Finding the biaxial strain in the (001) plane that gives TiW6 (Fmmm) a chosen density

At which biaxial strain in the (001) plane does the density of TiW6 (Fmmm) come to 16.9 g/cm³, within 0.1 g/cm³? We answer this with PBEsol calculations in VASP. The available settings are -1.2, 0, +1.2 and +2.4 %. No others can be used.

A run at 0 % comes first. It returns 17.4 g/cm³. The value so far is too high. We know that stretching a crystal usually lowers its density. The next setting is therefore +2.4 %. It gives 16.9 g/cm³. This matches the target of 16.9 g/cm³ within the tolerance. The search ends after two runs.